# Search over strain along [001] under uniaxial stress for a chosen density in WMoC (Pca2_1)

Runs with PBEsol in Quantum ESPRESSO 7.5 are used to find the strain along [001] under uniaxial stress at which WMoC (Pca2_1) has a density of 13.29 g/cm³, to within 0.01 g/cm³. Calculations are available only at the following settings: -1.6, -0.8, 0, +0.8 and +1.6 %.

A first calculation at 0 % gives 13.20 g/cm³. It is known that stretching a crystal usually lowers its density. With the current value too low, the next run therefore uses -1.6 % and returns 13.29 g/cm³. This is within the tolerance, and the search ends after two runs.